I wanted to find which of 12 crystals that contain nickel has a longitudinal speed of sound of 5.182 km/s, within 0.100 km/s, calculating the longitudinal speed of sound for one candidate at a time with PET-OMat-S in UPET 0.3.1.

I list the candidates with their mean atomic mass, which was available before the search.

```
candidate           mean atomic mass (u)
Ni2PdPt2 (Imm2)                      123
Ni7RuSi4 (C2/m)                       52
Ti2Ta2NiRu5 (P4mm)                   102
Fe3CoNi4B4 (Amm2)                     42
MnFeNi2 (I4/mmm)                      57
Ni3Ru (R-3m)                          69
Ni3Sn2BiSb (Cm)                      106
In2NiAg (Heusler)                     99
NiPb2 (Pnnm)                         158
NiRh5 (P-6m2)                         96
TaNb2Al7Ni2 (Cm)                      56
Al4NiCu2Ru (Pmmm)                     49
```

Earlier results for crystals that contain nickel link the two properties: a higher mean atomic mass mostly means a lower longitudinal speed of sound. I pick the candidate accordingly.

I started with Ni3Ru and obtained 5.996 km/s. The result is above the target. Next came In2NiAg, with a higher mean atomic mass of 99 u, which gave 3.333 km/s. The result is below the target. Next came NiRh5, with a lower mean atomic mass of 96 u, which gave 5.407 km/s. After three runs, I am ending the search without a match. Based on the results so far and the rule guiding the search, the crystal I am looking for should have a mean atomic mass between 96 u and 99 u, but none of the untried candidates falls in that range. The closest result was that of NiRh5, with 5.407 km/s.